For Al4Ni3Pt (P4/mmm), the share of Ni replaced by Co is sought at which the mean nearest-neighbour distance comes to 2.512 Å, with a tolerance of 0.002 Å. Each run uses PBE as implemented in VASP. The available runs are restricted to the settings 0, 33.3, 66.7 and 100 %.

The search starts at 33.3 %, where the result is 2.518 Å. This is above the target, and a single run does not show in which direction to move. A second run is therefore made at 66.7 %. It gives 2.509 Å. The results for 33.3 % and 66.7 % enclose the target of 2.512 Å, but both miss it by more than the tolerance, and no other setting lies between them. The best available result is 2.509 Å, for 66.7 %. A linear estimate puts the target at about 56 %.